## Controlling the maximum gap near the Fermi level of Ta2O5 (Pmmn) through the share of Ta replaced by Sb

Calculations with r2SCAN+rVV10 in the unnamed plane-wave code were used to establish the share of Ta replaced by Sb at which Ta2O5 (Pmmn) attained a maximum gap near the Fermi level of 2.10 eV, with a tolerance of 0.04 eV. The grid of settings comprised 0, 6.25, 12.5 and 25 % only.

Starting at 12.5 %, we obtained 2.75 eV.

The value was too high. To establish which way to proceed, a second run was carried out at 25 %, with the result 2.10 eV. This was within the tolerance, and the search ended.